**Locating a crystal of required ionisation energy among single layers**

The task is to find, among 9 single layers, one with an ionisation energy of 7.74 eV ± 0.10 eV. The candidates are calculated one after another with PBE0@PBE in GPAW. The structures used here come from an earlier relaxation with rVV10.

The band gap of each candidate is known from earlier calculations and is listed below.

| candidate | band gap (eV) |
|---|---|
| WMoTe4 | 2.2 |
| InBiI2Br4 | 3.8 |
| SnS2 | 3.0 |
| WTe2 | 2.2 |
| Bi4Se3S3 | 2.3 |
| Ge2BrN | 2.2 |
| GeS | 3.1 |
| Ge3SnI8 | 3.3 |
| MoTe2 | 2.2 |

Among single layers, earlier results show a common trend: the larger the band gap, the higher the ionisation energy, in most cases. This trend directs the search.

The calculation for WTe2, the first candidate, gives an ionisation energy of 5.22 eV. Since the value falls short of the target, we turn to a crystal with a larger band gap, InBiI2Br4 (3.8 eV). Its result is 7.76 eV. The search ends here after two runs: this crystal meets the target.